Matching a target formation energy within crystals that contain zinc

Using PBE+D3(BJ) in VASP, I calculate the formation energy of one candidate at a time, looking among 11 crystals that contain zinc for a value of −1.040 eV/atom within 0.040 eV/atom.

Earlier calculations give the volume per atom of each candidate:

```json
[
  {"candidate": "MgZn2CdTe4", "structure": "P-4m2", "volume per atom (Å³)": 30.91},
  {"candidate": "ZnSnO2", "structure": "Cm", "volume per atom (Å³)": 16.32},
  {"candidate": "ZnSiN2", "structure": "P3m1", "volume per atom (Å³)": 10.50},
  {"candidate": "MgZnBrN", "structure": "R3m", "volume per atom (Å³)": 14.85},
  {"candidate": "ZnSn3O4", "structure": "Amm2", "volume per atom (Å³)": 17.42},
  {"candidate": "ZnHg2Te3", "structure": "C2", "volume per atom (Å³)": 28.83},
  {"candidate": "ZnTe", "structure": "rock salt", "volume per atom (Å³)": 22.84},
  {"candidate": "Zn2Ga2Se5", "structure": "P-3m1", "volume per atom (Å³)": 20.06},
  {"candidate": "ZnSnO2", "structure": "Pmm2", "volume per atom (Å³)": 16.45},
  {"candidate": "Zn3Te2Se", "structure": "P3m1", "volume per atom (Å³)": 26.33},
  {"candidate": "ZnTe", "structure": "zinc blende", "volume per atom (Å³)": 28.21}
]
```

Guide for the choice: in earlier results for crystals that contain zinc, crystals with a larger volume per atom have mostly had a higher formation energy. I start with ZnTe (zinc blende), which gives −0.381 eV/atom. Above the target, so the next candidate should have a smaller volume per atom. ZnSn3O4, at 17.42 Å³, gives −1.267 eV/atom. From a straight line through the two latest results, the target lies near a volume per atom of 20.18 Å³. Zn2Ga2Se5, with 20.06 Å³, is closest and gives −0.436 eV/atom. After three runs, I find no untried candidate with a volume per atom between 17.42 Å³ and 20.06 Å³, which is the range where the results so far and the search rule place the wanted crystal. The closest result was that of ZnSn3O4, at −1.267 eV/atom.